The question is which of 13 crystals that contain molybdenum reaches a Drude plasma energy of 2.0 eV, give or take 0.2 eV. Each candidate gets its own r2SCAN calculation in the unnamed plane-wave code. For each candidate, the volume per atom is already known from earlier calculations, as shown in the table.

```
candidate	volume per atom (Å³)
MoSb (WC type)	19.740
RuMoSiC (P3m1)	12.076
NbMoSi (Fmmm)	15.297
Ti2Mo2CN (I-4m2)	12.643
W2Mo (P-3m1)	15.822
IrMo3 (P-6m2)	15.352
W4Mo (R-3m)	15.849
NbMoN (P3m1)	12.953
TaMoCN (Pmm2)	10.588
WMoSi2Ge2 (Cmmm)	14.225
NbWMo2 (Cmmm)	16.213
Ti3MoSi2 (Fmm2)	15.041
Ti2NiMo (P4/mmm)	14.570
```

Earlier results for crystals that contain molybdenum show that those with a larger volume per atom mostly have a higher Drude plasma energy. We can use that to guide the choice.

1. Starting with Ti3MoSi2, the result is 3.4 eV.
2. The value being too high, the search turns to NbMoN, which has a smaller volume per atom (12.953 Å³). Its calculated value is 6.7 eV.
3. So NbMoN took us further from the target, even though volume per atom said otherwise. Volume per atom is only a rough guide, and the search continues. Since the result is above the target, we pick TaMoCN with its smaller volume per atom of 10.588 Å³. That gives 2.0 eV.

This one meets the target of 2.0 eV within the tolerance, which makes it the crystal we were after.